The question is which pressure brings the lattice parameter a of ZrHf2Pb3O9 (P4/mmm) to 4.1107 Å, with a tolerance of 0.0040 Å. It is answered with PET-MAD-S 1.6 calculations in UPET 0.3.1. The available settings are limited to 0, 2.5, 5 and 10 GPa.

Starting at 0 GPa, the result is 4.1383 Å.

The next run uses 5 GPa and gives 4.1010 Å. It was chosen because the value so far is too high and pressure usually shortens the lattice parameters.

The next run is placed at 2.5 GPa, between 0 GPa and 5 GPa, whose results enclose the target. It gives 4.1191 Å.

None of the available settings reaches 4.1107 Å within the tolerance. The target lies between the results of the adjacent settings 2.5 GPa and 5 GPa, and 2.5 GPa is the closer of the two at 4.1191 Å. Linear interpolation gives an estimate of about 3.7 GPa.

All runs are summarised below in order of execution.

```json
[
  {"pressure (GPa)": 0, "a (Å)": 4.1383},
  {"pressure (GPa)": 5, "a (Å)": 4.1010},
  {"pressure (GPa)": 2.5, "a (Å)": 4.1191}
]
```